A search is made among 11 crystals of space group P4_2/nmc for a band gap of 4.0 eV, within 0.2 eV. One candidate at a time is calculated, with PBEsol in the unnamed code. Values of volume per atom from earlier calculations are given for each candidate in the table below.

```
candidate,volume per atom (Å³)
Zn3As2,19.91
Zn3P2,17.89
ZrS2,20.01
ZrO2,11.09
TiS2,17.52
TiO2,9.66
Nb4O5,11.65
HfO2,10.96
TiSe2,20.58
ZrSe2,23.24
Zn3Sb2,24.08
```

Among crystals of space group P4_2/nmc, a larger volume per atom has mostly gone with a smaller band gap in earlier results. The choice is guided by this.

The first candidate is TiS2, with a band gap of 0.0 eV.

To bring the result up, HfO2 is calculated next, with a smaller volume per atom of 10.96 Å³. It gives 4.6 eV.

A straight line through the last two results puts the target at a volume per atom of about 11.82 Å³. Of those left, Nb4O5 comes nearest (11.65 Å³) and gives 0.0 eV.

Below target, so the next candidate has a smaller volume per atom: ZrO2 at 11.09 Å³, giving 4.0 eV.

This crystal is the one sought, and the search ends.